### Finding the biaxial strain in the (001) plane at which ZrTi2Pb3O9 (P4mm) reaches a wanted minimum direct gap

We look for the biaxial strain in the (001) plane at which ZrTi2Pb3O9 (P4mm) has a minimum direct gap of 2.887 eV (to within 0.020 eV), using PBE in VASP. Runs can be performed at -0.75, 0, +0.75 and +1.5 %, but not at any intermediate setting.

We start at 0 %, which gives 2.800 eV. That is below the target. A second run, at −0.75 %, gives 2.877 eV and shows the direction. This matches the target of 2.887 eV within the tolerance, so the search ends.